The question is at which biaxial strain in the (001) plane the density of MnAlInNi (P4/mmm) comes to 7.16 g/cm³, within 0.01 g/cm³. The runs use PBE in VASP. Runs are possible only at 0, +1, +2 and +3 %.

The first run, at +3 %, gives 7.10 g/cm³.
The value is too low. We know that stretching a crystal usually lowers its density. So we move to +2 %. The result is 7.16 g/cm³.
This matches 7.16 g/cm³ within the tolerance. The search stops after two runs.